In this exercise, the biaxial strain in the (0001) plane is varied until the density of CoAsO3 (R3c) equals 5.765 g/cm³ within 0.010 g/cm³. The values are calculated with PBEsol using Quantum ESPRESSO. Runs may be carried out at 0, +1, +2 and +3 %, and at no other settings.

Starting at 0 %, we obtain 5.830 g/cm³. As the value found so far is too high and stretching a crystal usually lowers its density, the search continues with +1 %. The result at this setting is 5.766 g/cm³. This value is close enough to 5.765 g/cm³, and the search is complete after two runs.